To find a volume per atom of 11.3 Å³, within 0.7 Å³, among 12 crystals of four elements, I ran GFN1-xTB calculations in tblite for one candidate after another. For guidance, the table gives the known mean atomic mass of every candidate.

| candidate | structure | mean atomic mass (u) |
|---|---|---|
| Zr3HfSe4S4 | C2 | 75 |
| AlB3PN3 | P3m1 | 17 |
| Al2GaIn2P5 | Cm | 51 |
| In3TlAs3P | Amm2 | 101 |
| Si2Ge3Sn6Pb | C2 | 99 |
| Ga6As3P2N | P31m | 60 |
| Al5In3As2P6 | C2 | 51 |
| Al2GaInP4 | Cm | 45 |
| Al6GaBP8 | F-43m | 31 |
| Ga2In5As3P4 | R3m | 76 |
| TaWMo2Se8 | Pmm2 | 99 |
| Ga4SbAs2P | R3m | 73 |

The choice of the next candidate is guided by earlier results for crystals of four elements, in which a higher mean atomic mass mostly coincided with a larger volume per atom.

For the first candidate, Zr3HfSe4S4, the volume per atom comes out as 25.0 Å³.

The value is too high. Moving to a lower mean atomic mass, the next candidate was AlB3PN3, with 17 u, and it gave 8.6 Å³.

Draw a straight line through the last two points. It reaches the target at a mean atomic mass of roughly 27 u. Al6GaBP8, at 31 u, is the closest match left. It gives 20.4 Å³.

After three runs, the search has not found a suitable crystal. The results and the guiding rule place the wanted mean atomic mass between 17 u and 31 u, yet no candidate left to try lies in that interval. The nearest value came from AlB3PN3, with 8.6 Å³.